Among 15 crystals that contain nitrogen, which has a minimum direct gap of 2.528 eV, within 0.100 eV? We calculate the minimum direct gap for one candidate after another with revPBE in GPAW. The geometries used here come from an earlier relaxation with PBE.

Each candidate's mean atomic mass, known in advance, is given below.

| candidate | structure | mean atomic mass (u) |
|---|---|---|
| MgSiN2 | Pna2_1 | 20.1 |
| Ta3B3N8 | Pm | 49.1 |
| GaInBN3 | P3m1 | 39.6 |
| ScAlN2O8 | C2 | 19.0 |
| Mg2SiSnN4 | I-4 | 31.4 |
| ScGaBN3 | P3m1 | 27.9 |
| YScAl2Ga4N8 | I-4m2 | 36.2 |
| Sc2BiN3 | Immm | 56.8 |
| Al2GaInN4 | P3m1 | 36.8 |
| ZrSi5N8 | Pm | 24.6 |
| V3B3N8 | Pm | 21.2 |
| LuAlN2 | I4_1/amd | 57.5 |
| Sc2In3BN6 | Cm | 44.1 |
| Y3GaIn2N6 | P4mm | 54.2 |
| Si2GeN4 | P2_1/m | 26.4 |

The choice is guided by a trend seen in earlier results for crystals that contain nitrogen: a higher mean atomic mass mostly comes with a smaller minimum direct gap.

The first run concerns Si2GeN4 and gives 3.699 eV.

The value exceeds the target, so the choice moves to a higher mean atomic mass. GaInBN3 (39.6 u) gives 0.729 eV.

The line through the two most recent results reaches the target near a mean atomic mass of 31.6 u. We take Mg2SiSnN4 (31.4 u) and obtain 2.364 eV.

Drawing a straight line through the last two points gives a target mean atomic mass of about 30.6 u. The candidate closest to this is ScGaBN3, with 27.9 u. It yields 2.458 eV.

Since this agrees with the target 2.528 eV, the crystal sought has been found.